# A crystal with a chosen electron affinity from among films that contain tellurium

We search 14 films that contain tellurium for one with an electron affinity of 5.0 eV (to within 0.1 eV), calculating candidates one by one with PW91 in GPAW. Structural relaxation was done separately, with PBE.

Earlier calculations give the band gap of each candidate, listed below.

| candidate | crystal structure | film | band gap (eV) |
|---|---|---|---|
| Ge2SnTe2S(010) | Cm | 8.4 Å | 0.80 |
| ZnCd3Te2Se2(010) | Cm | 6.6 Å | 1.53 |
| CdTe(10-10) | wurtzite | 8.1 Å | 1.43 |
| Zn2TeSe(11-20) | R3m | 6.3 Å | 1.72 |
| Pb3TeSe2(100) | Immm | 8.9 Å | 0.87 |
| GeSn2Te2Se(010) | P2_1/m | 4.3 Å | 0.92 |
| Sc2GeTe2Se2(100) | Imm2 | 8.5 Å | 0.57 |
| K6Au6Ge3Te4Se8(010) | – | 10 Å, Te at the surface | 1.30 |
| MgTe(10-10) | wurtzite | 12.0 Å | 2.42 |
| MgZnTe2(11-20) | P3m1 | 6.7 Å | 2.30 |
| ZnCd2Te3(11-20) | P3m1 | 9.2 Å | 1.44 |
| PdPtTe2(11-20) | R3m | 4.0 Å | 0.24 |
| Mg2TeS(010) | Cm | 10.8 Å | 2.25 |
| Ge2SnTe2Se(11-20) | P3m1 | 6.3 Å | 0.63 |

We are guided by a trend from earlier results for films that contain tellurium: a larger band gap mostly comes with a smaller electron affinity.

1. The first candidate is ZnCd3Te2Se2(010), with an electron affinity of 3.9 eV.
2. The value is too low, and Sc2GeTe2Se2(100), having a smaller band gap of 0.57 eV, is therefore examined. It gives 4.1 eV.
3. The result is below the target. Next is PdPtTe2(11-20), with a smaller band gap of 0.24 eV, giving 5.0 eV.

The search ends here, since this crystal is the one that matches 5.0 eV.